### Finding the share of Si replaced by Ge that gives Si (I4/mmm) a specified bulk modulus

The task is to find the share of Si replaced by Ge at which the bulk modulus of Si (I4/mmm) reaches 79.9 GPa, within 1.0 GPa. This is answered by calculations with r2SCAN in GPAW. Only the settings 0, 37.5, 62.5 and 87.5 % are available for the runs.

The search begins at 62.5 %, where the result is 74.1 GPa. As the value falls short of the target and one point gives no direction, a second calculation is carried out at 87.5 %. It yields 68.2 GPa. A straight line through the last two runs reaches the target at about 38 %. The nearest available setting is 37.5 %, which gives 80.2 GPa. The result agrees with the target of 79.9 GPa within the tolerance, so the search is complete after three runs.